Search over biaxial strain in the (100) plane for a target strain normal to the plane in TiAl (P4/mmm)

For TiAl (P4/mmm), we vary the biaxial strain in the (100) plane until the strain normal to the plane matches 2.33 % within 0.20 %. All runs use LDA in CP2K. The available settings are limited to -2.4, -1.2, +1.2 and +2.4 %.

At +2.4 %, the first calculation yields -1.74 %. The current value is too low. Since a crystal that is stretched in a plane usually gets thinner across it, the next run uses -1.2 % and gives 1.06 %.

From a straight line through the two most recent runs, the target lies at roughly -2.8 %. At -2.4 %, the closest available setting, we find 2.28 %. The result meets the target of 2.33 % within the tolerance, so the search stops after three runs.